Calculations with PBEsol in VASP search 12 crystals of space group R3m for an isotopically pure lattice thermal conductivity at 300 K of 14.8 W/(m K), within 1.0 W/(m K), one candidate at a time. Earlier calculations give the Debye temperature of each candidate, as the table below lists.

| candidate | elastic Debye temperature (K) |
|---|---|
| MgTe | 180.5 |
| Cd2TeS | 180.7 |
| Al4Sb3P | 312.4 |
| Al4Sb3As | 298.0 |
| AlTlAsP | 269.7 |
| AlGaIn2Sb4 | 221.2 |
| InAlSb2 | 230.9 |
| GaAl3As4 | 366.2 |
| GeTe | 252.8 |
| InSiP | 358.6 |
| Al5Sb3P2 | 339.6 |
| AlIn4As5 | 255.4 |

The choice follows a trend from earlier results for crystals of space group R3m: those with a higher Debye temperature mostly have a higher isotopically pure lattice thermal conductivity at 300 K.

The first candidate is Cd2TeS, and its isotopically pure lattice thermal conductivity at 300 K is 4.6 W/(m K). To raise the result, the next candidate is GeTe, whose Debye temperature of 252.8 K is higher. It gives 4.0 W/(m K). For GeTe, the value moves the wrong way despite its Debye temperature, which shows the limits of the rule of thumb. The search continues. Since the value is too low, the search moves to Al4Sb3P, whose Debye temperature is higher at 312.4 K. Its result is 19.8 W/(m K). The last two results, joined by a straight line, reach the target at a Debye temperature of about 293.5 K. Next comes Al4Sb3As, the closest left at 298.0 K, which gives 26.5 W/(m K). The result for Al4Sb3As moves away from the target, against the rule of thumb, so the Debye temperature is not all that matters. The search goes on. Since the value is too high, the search moves to AlIn4As5, whose Debye temperature is lower at 255.4 K. Its result is 15.3 W/(m K). This meets the target of 14.8 W/(m K), so this crystal is the one sought.